Screening crystals that contain barium for a target elastic constant C44

The question here is which of 11 crystals that contain barium has an elastic constant C44 of 19.89 GPa, within 4.00 GPa. The elastic constant C44 is calculated for one candidate at a time with r2SCAN in the unnamed code.

Each candidate's formation energy has been calculated before, and the table below summarizes these results.

```
candidate                  formation energy (eV/atom)
Ba2InOsO6 (Fm-3m)                              -2.224
Ba3ZrHf2O9 (P-3m1)                             -3.636
BaBe3O4 (P-62c)                                -2.945
Ba3N (P6_3/mcm)                                -0.454
BaSrGe2O6 (P4/mmm)                             -2.371
BaPbO3 (cubic perovskite)                      -1.899
Ba2Fe2H2Se2O (I4/mmm)                          -1.122
Ba3ZrHf2O9 (P4/mmm)                            -3.636
BaGa2 (P4/nmm)                                 -0.519
BaSnO3 (cubic perovskite)                      -2.464
Ba2ZrHfO6 (P4/mmm)                             -3.627
```

Among crystals that contain barium, earlier results show that those with a higher formation energy mostly have a lower elastic constant C44. This guides the choice of the next candidate. Starting the search, BaPbO3 is calculated first and gives 63.43 GPa. This is too high, so the next candidate should have a higher formation energy. The choice is BaGa2, whose formation energy is -0.519 eV/atom, and it gives 18.57 GPa. With this value the crystal meets the requirement, and no further candidates need to be calculated.